## The share of Cs replaced by Rb at which CsSnI3 (cubic perovskite) reaches a target density

Calculations with PBE in GPAW locate the share of Cs replaced by Rb at which the density of CsSnI3 (cubic perovskite) comes to 3.96 g/cm³, accepting a deviation of 0.01 g/cm³. We compute this quantity only at 0, 33.3, 66.7 and 100 %.

At 66.7 %, the calculation yields 4.06 g/cm³. This is too high, and a single run does not show which way to go, so we add a second run at 0 %, which gives 4.24 g/cm³.

Since the step points in the wrong direction, we reverse and calculate at 100 %, which gives 3.96 g/cm³. With this value inside the tolerance around the target of 3.96 g/cm³, the search concludes.

The complete set of runs, in the order we ran them, is as follows.

```
share replaced (%)  density (g/cm³)
66.7                           4.06
0                              4.24
100                            3.96
```